Finding the strain along [001] under uniaxial stress that gives Li3PSe2S2 (Fmm2) a wanted band gap

At which strain along [001] under uniaxial stress does Li3PSe2S2 (Fmm2) have a band gap of 1.99 eV, within 0.01 eV? To find out, we run rSCAN calculations in GPAW at several settings. The geometries were taken from an earlier relaxation with PBE, a method different from the one used here. Calculations are available only at -4.5, -3, -1.5 and 0 %, so the answer has to be chosen from among these settings.

The search opens with a run at 0 %, which gives 2.10 eV.

We started at one end of the available settings, and the value there is too high. Only the settings on the opposite side can help, so the next run uses −3 % and yields 1.99 eV. That is close enough to the target, and the search is complete after two runs.